We want a crystal with a work function of 4.076 eV, to within 0.050 eV, from a list of 12 films that contain strontium. The calculations, with PBE in VASP, go one candidate at a time. Earlier calculations already provide the mean nearest-neighbour distance of each candidate, as listed below.

| candidate | crystal structure | film | mean nearest-neighbour distance (Å) |
|---|---|---|---|
| SrAg2(110) | Imma | 6.2 Å | 2.96 |
| Sr2Si(010) | Pnma | 7.7 Å | 3.06 |
| BaSr2LaMg4(010) | – | 8 Å, La at the surface | 3.35 |
| SrAg2Si2(100) | I4/mmm | 4.4 Å | 2.59 |
| SrSi(001) | Cmcm | 10.1 Å | 2.83 |
| Sr2LiAg3(110) | – | 8 Å, Li at the surface | 2.95 |
| Sr2AgO4(001) | I4/mmm | 12.5 Å | 2.19 |
| SrAu2(11-20) | P6/mmm | 12.0 Å | 2.95 |
| SrIn2Pt(001) | Cmcm | 4.0 Å | 2.87 |
| SrZrGaSb(010) | Amm2 | 4.2 Å | 2.87 |
| SrIn2P2(11-20) | P6_3/mmc | 6.2 Å | 2.63 |
| Sr2PdO3(100) | Immm | 5.4 Å | 2.13 |

The choice of candidates is guided by what earlier results show for films that contain strontium: a larger mean nearest-neighbour distance usually comes with a smaller work function.

The calculation for SrIn2P2(11-20), the first candidate, gives 3.963 eV. Since the value falls short, the search moves to SrAg2Si2(100), whose mean nearest-neighbour distance of 2.59 Å is smaller. It gives 3.613 eV. The rule of thumb does not hold for SrAg2Si2(100), whose result moved away from the target. Other things besides the mean nearest-neighbour distance matter, so the search continues. Since the value falls short, the search moves to Sr2AgO4(001), whose mean nearest-neighbour distance of 2.19 Å is smaller. It gives 4.097 eV. Sr2AgO4(001) meets the target with 4.097 eV, after three runs.